# Finding the biaxial strain in the (0001) plane that gives BaZrB2O6 (R-3) a chosen effective electron mass

The goal here is to find the biaxial strain in the (0001) plane at which BaZrB2O6 (R-3) has an effective electron mass of 1.155 mₑ, within 0.030 mₑ. We answer this with optB88-vdW, using VASP. Note the two steps: the structures were relaxed with PBEsol, and the properties were calculated afterwards with a different method. You may choose only among -1, 0, +1 and +2 %, since no other settings can be run.

A first calculation at 0 % yields 1.354 mₑ.

This is too high, and a single run does not show which way to go. So a second run is made at +2 %. It gives 1.054 mₑ.

From the last two runs, a linear estimate gives about +1.3 %. The run at +1 %, the nearest setting available, yields 1.166 mₑ.

That is close enough to 1.155 mₑ, and no further runs are needed.

The following table shows each of the runs described above, in chronological order.

```
strain (%)	electron mass (mₑ)
0	1.354
2	1.054
1	1.166
```